### Selecting from crystals of three elements by heat capacity at 300 K

The task is to find, among 10 crystals of three elements, a crystal whose heat capacity at 300 K is 22.4 J/(K·mol of atoms), to within 0.3 J/(K·mol of atoms). Each candidate is calculated in turn with PBEsol in VASP 6.6.1.

For each candidate, the volume per atom is known from earlier calculations:

\begin{tabular}{lr}
\hline
candidate & volume per atom (Å³) \\
\hline
Fe2Se3S (Pm) & 15.202 \\
ZnCdTe2 (P3m1) & 31.060 \\
LiInSi (half-Heusler) & 19.829 \\
Ga3BP4 (P-43m) & 17.666 \\
RuOs3Si4 (Im-3m) & 12.605 \\
PdAsS (P2\_13) & 17.339 \\
RbK3F4 (Pm-3m) & 19.663 \\
TiNb3H8 (Pm-3m) & 7.497 \\
AlInO3 (R3c) & 10.214 \\
CuPdSb2 (P-3m1) & 19.615 \\
\hline
\end{tabular}

Earlier results for crystals of three elements show that those with a larger volume per atom mostly have a higher heat capacity at 300 K, and this guides the choice of candidates.

The first candidate is RbK3F4, with a heat capacity at 300 K of 25.0 J/(K·mol of atoms). Too high. Fe2Se3S, with a smaller volume per atom of 15.202 Å³, comes next. It yields 22.3 J/(K·mol of atoms). With this result the search ends: this crystal is the one that was looked for.